Here the target is a lattice parameter a of 4.24 Å for SiO2 (rutile), within 0.01 Å, and the quantity we vary is the pressure. Calculations are done with PBE in SIESTA. Keep in mind that calculations are available only at 0, 2.5, 5 and 7.5 GPa, so the answer has to be one of these settings.

At 5 GPa, the first calculation yields 4.21 Å.

So far the result is too low. Recall that pressure usually shortens the lattice parameters. Following that, we try 0 GPa next and obtain 4.24 Å. This is within the tolerance, so the search stops here.